### Search over biaxial strain in the (001) plane for a chosen in-plane stress of MoGe2 (I4/mmm)

Search over biaxial strain in the (001) plane for MoGe2 (I4/mmm): the in-plane stress should come to 4.0 GPa within 0.4 GPa. Calculations: PET-MAD-S 1.6, UPET. Calculations can be done at -1, -0.5, +0.5 and +1 % only.

Initial setting -1 % gives -3.8 GPa. The value so far is too low. Since more stretching needs more tensile stress, the next setting is -0.5 %, which gives -1.9 GPa.

A straight line through the last two runs reaches the target at about +1.05 %. Nearest available setting: +1 %, giving 3.8 GPa. This meets the target within the tolerance, and no further runs are needed.

Runs, in the order made:

```
strain (%)  in-plane stress (GPa)
-1                           -3.8
-0.5                         -1.9
1                             3.8
```